# Finding the strain along [001] under uniaxial stress that gives Ga6Sb3As2P (Pm) a chosen uniaxial stress

We want to find the strain along [001] under uniaxial stress at which Ga6Sb3As2P (Pm) has a uniaxial stress of -0.74 GPa, within 0.10 GPa. To find it, we use calculations with PET-MAD-S 1.6, carried out in UPET. Calculations are available only at the following settings: -1.5, -0.75, +0.75 and +1.5 %.

A first run at +0.75 % yields 0.73 GPa. The value so far is too high. Since more stretching needs more tensile stress, the next setting should lie on the side this indicates, so we try -1.5 %. It gives -1.51 GPa. From a straight line through the two most recent results, the target lies at about -0.73 %. So the next run is at -0.75 %, the nearest available setting. It gives -0.74 GPa. The result lies within the tolerance, so no further runs are needed.